Identifying a crystal with a given elastic constant C11 among crystals of space group R-3 that contain oxygen

Which of the 11 crystals of space group R-3 that contain oxygen has an elastic constant C11 of 332.5 GPa, within 7.0 GPa? To answer this, candidates were calculated one after another with PET-OMat-S in UPET. Earlier calculations provide the volume per atom of each candidate. These are collected in the following table.

```
candidate   volume per atom (Å³)
ScGaB2O6                    9.60
CaPtB2O6                   10.97
GaNiO3                      9.92
Ba2NiB6O12                 11.83
LiNbO3                     11.62
Li2MoGeO6                   9.77
ScVB2O6                     9.85
LiAlC2O6                    9.01
Na2PtO6                    11.85
La2AlRuO6                  11.90
TiZnO3                     10.70
```

Earlier data for crystals of space group R-3 that contain oxygen suggest that the volume per atom and the elastic constant C11 vary in opposite directions: where the volume per atom is larger, the elastic constant C11 is mostly lower. The choice of candidates followed this pattern. The first candidate, LiNbO3, gave an elastic constant C11 of 194.0 GPa. The result lies below the target. The next candidate, ScVB2O6, has a smaller volume per atom (9.85 Å³) and gave 332.4 GPa. The search therefore converged on ScVB2O6, which gave 332.4 GPa, after two runs.